**Reaching a target volume per atom for Si3Sn (P3m1) by adjusting the biaxial strain in the (0001) plane**

The target is a volume per atom of 24.60 Å³ for Si3Sn (P3m1). A deviation of up to 0.07 Å³ is acceptable. We change the biaxial strain in the (0001) plane and calculate with revPBE in ABINIT 10.8.3. Keep in mind that only a few settings are available. They are -1.6, -0.8, 0, +0.8 and +1.6 %.

Let us start with +1.6 %. The result is 24.92 Å³. The current value is too high. Here the physics helps, since stretching a crystal usually gives it more volume. The next setting is therefore +0.8 %. It gives 24.58 Å³. We have hit the target within the tolerance. The search is over. One last step is an interpolation between the runs. By that estimate, exactly 24.60 Å³ lies at about +0.847 %.